## Finding the pressure that gives Tl3AsS3 (R3m) the right mean nearest-neighbour distance

The aim here is to find the pressure at which the mean nearest-neighbour distance of Tl3AsS3 (R3m) reaches 2.5496 Å, within 0.0020 Å. Calculations with r2SCAN in GPAW 26.7.0 provide the answer. Runs are available at 0, 2, 4 and 6 GPa and at no other settings.

Starting at 0 GPa, the calculation returns 2.5944 Å. So far the result is too high. Physics offers a guide here: pressure usually brings the atoms closer together. Following that hint, the next run uses 4 GPa and yields 2.5648 Å. On a linear estimate, the target lies at about 6.1 GPa. The nearest setting that can be used is 6 GPa, and it gives 2.5492 Å. The result sits close enough to the target to count as a hit, and the search finishes after three runs.